**Finding the pressure that gives AlGaCO (P3m1) a chosen lattice parameter a**

The question is which pressure gives AlGaCO (P3m1) a lattice parameter a of 3.2100 Å, with a tolerance of 0.0050 Å. Runs with PBEsol in VASP 6.6.1 settle it. The calculations cover only the settings 0, 5, 10, 15 and 20 GPa.

We start the search at 0 GPa, which gives 3.2948 Å. The value so far is too high. Since pressure usually shortens the lattice parameters, the next run moves to 10 GPa, which gives 3.2352 Å.

Drawing a straight line through the last two results, we expect the target at about 14.2 GPa. The nearest setting we can use is 15 GPa, which yields 3.2123 Å. The result is close enough to the target of 3.2100 Å, so no further run is needed.

The table that follows records each of these runs, arranged in the order in which they took place.

| pressure (GPa) | a (Å) |
|---|---|
| 0 | 3.2948 |
| 10 | 3.2352 |
| 15 | 3.2123 |